Which of 10 crystals of space group P2_1/c has a band gap of 0.72 eV within 0.09 eV? Band gap is calculated one candidate at a time with LDA in SIESTA. The mean nearest-neighbour distance of the candidates, from earlier calculations:

```
candidate,mean nearest-neighbour distance (Å)
ZnCdSe2O6,1.86
YNbO4,2.00
PdPtTe4,2.71
Sn2SeS,2.69
IrP2,2.25
CoSb2,2.50
IrRuSe4,2.45
ZnNiS4,2.18
ZrTiO4,1.95
Sn3O4,2.08
```

Earlier results for crystals of space group P2_1/c show that a larger mean nearest-neighbour distance mostly goes with a smaller band gap. This guides the choice of candidates.

For CoSb2, the first candidate, band gap is 0.00 eV. Below the target, so a smaller mean nearest-neighbour distance is tried next. IrP2, at 2.25 Å, gives 0.77 eV. Close enough to 0.72 eV, so this is the crystal sought.